Out of 9 crystals of two elements, we want the one with an effective hole mass of 0.979 mₑ within 0.030 mₑ. The effective hole mass comes from rSCAN calculations in GPAW, done candidate by candidate. Before starting, it helps to have the band gap of each candidate at hand. These values come from earlier calculations:

| candidate | band gap (eV) |
|---|---|
| Mg3P2 (Pn-3m) | 1.4 |
| KH (rock salt) | 3.8 |
| BN (wurtzite) | 5.7 |
| GeTe (R3m) | 0.6 |
| CsH (rock salt) | 2.6 |
| GaAs (zinc blende) | 0.9 |
| AlN (rock salt) | 5.4 |
| RbH (rock salt) | 3.2 |
| MgTe2 (Pa-3) | 1.4 |

Earlier results for crystals of two elements show that those with a larger band gap mostly have a larger effective hole mass. We use this to guide the choice among the candidates. First up is KH, with a result of 1.181 mₑ. The result is above the target. We move to a smaller band gap and pick RbH (3.2 eV), which gives 0.975 mₑ. This is within the tolerance, so the search ends with this crystal after two runs.